Among 8 crystals with the zinc-blende structure, we want one whose band gap comes to 0.83 eV, within 0.06 eV. Calculations run one candidate at a time with LDA in FLEUR. For the structures, we relied on a prior relaxation with r2SCAN.

For every candidate, the mean atomic mass is known in advance. Here they are:

| candidate | mean atomic mass (u) |
|---|---|
| GeSn | 96 |
| GeC | 42 |
| ZnS | 49 |
| CdS | 72 |
| BAs | 43 |
| InSb | 118 |
| ZnTe | 96 |
| ZnSe | 72 |

For crystals with the zinc-blende structure, earlier calculations suggest that the mean atomic mass and the band gap tend to move in opposite directions: a higher mean atomic mass mostly means a smaller band gap. That guides which candidate to try.

First up is BAs, with a band gap of 1.13 eV. The value lies above the target, and ZnS, whose mean atomic mass of 49 u is higher, is tried next. The result is 1.90 eV. The result for ZnS moved away from the target, against the rule of thumb, so the mean atomic mass is clearly not all that counts. We carry on with the search. Being too high, this points towards a higher mean atomic mass. The candidate GeSn, with a mean atomic mass of 96 u, gives 0.00 eV. That is too low, so a crystal with a lower mean atomic mass is next: CdS, whose mean atomic mass is 72 u. It gives 0.81 eV. So this is the one, and no further candidates need checking.